## A search among crystals of four elements for a given volume per atom

The task is to find, among 8 crystals of four elements, one with a volume per atom of 10.8 Å³ ± 0.7 Å³. Candidates are calculated one by one with PET-OMAD-S+D3(BJ) in UPET.

The mean atomic mass of each candidate is listed below. These values are already known.

| candidate | structure | mean atomic mass (u) |
|---|---|---|
| Zn4CdTe2Se3 | R3m | 86.6 |
| Li8SiSnO8 | Amm2 | 18.4 |
| Ba2ZnMoO6 | Fm-3m | 53.2 |
| Cs2Pb2Br3Cl3 | Fmmm | 102.6 |
| Mg2Cd2TeS3 | R3m | 62.2 |
| Al2InSbAs2 | Imm2 | 73.4 |
| AlInSbP | Pm | 73.6 |
| YAl2InO6 | R32 | 35.4 |

Earlier results for crystals of four elements show that a higher mean atomic mass mostly goes with a larger volume per atom. This guides the choice among the candidates.

The first candidate is Mg2Cd2TeS3. Its volume per atom comes out at 24.9 Å³.

Since this exceeds the target, the search moves to a lower mean atomic mass. Li8SiSnO8 has 18.4 u and gives 9.4 Å³.

The value is too low. So the next pick is YAl2InO6, whose mean atomic mass is higher, at 35.4 u. It gives 9.8 Å³.

This is below the target. A candidate with a higher mean atomic mass is needed, and Ba2ZnMoO6 (53.2 u) is chosen. It gives 12.9 Å³.

The search ends without a match. The results so far and the rule behind the search put the wanted mean atomic mass between 35.4 u and 53.2 u. No untried candidate falls in that range. The closest result was for YAl2InO6, at 9.8 Å³.